### Selecting by formation energy among crystals of space group P2/m that contain chlorine

The task is to identify, from 11 crystals of space group P2/m that contain chlorine, a crystal whose formation energy equals −1.148 eV/atom within 0.040 eV/atom. I proceed candidate by candidate, calculating the formation energy with PBE+D3(BJ) in the unnamed plane-wave code. The table below gives the mean atomic mass of every candidate, which was known before the search began.

```
candidate   mean atomic mass (u)
Al2PBrCl2                   39.3
ScTaP2Cl2                   59.8
CaCdCl4                     49.0
ScTaAs2Cl2                  74.4
AlCuCl4                     38.7
TaSbCl8                     58.6
ScTaBi2Cl2                 119.1
GaCuCl4                     45.8
Sc2PBrCl2                   45.3
ScTaSb2Cl2                  90.1
CuSbCl4                     54.5
```

Among crystals of space group P2/m that contain chlorine, a higher mean atomic mass has mostly gone together with a higher formation energy in earlier results, and I let this guide my choice. I began with Al2PBrCl2, for which the formation energy comes out as −1.075 eV/atom. Too high. The next choice is therefore AlCuCl4, with a lower mean atomic mass of 38.7 u. Its result is −1.164 eV/atom. The search is over: this is the crystal that meets the target of −1.148 eV/atom.